### Target density of TaNbN2 (P-6m2): scan over biaxial strain in the (11-20) plane

The task was to find the biaxial strain in the (11-20) plane at which the density of TaNbN2 (P-6m2) reached 11.514 g/cm³, within 0.020 g/cm³. This was answered with calculations using PBE in the unnamed plane-wave code. Calculations were possible only at 0, +1, +2 and +3 %, so the search was restricted to these settings.

We started at 0 %, which gave 11.674 g/cm³. The result was too high, and it is known that stretching a crystal usually lowers its density. The search therefore moved to +1 %, which gave 11.515 g/cm³. This was within the tolerance, and the search ended there.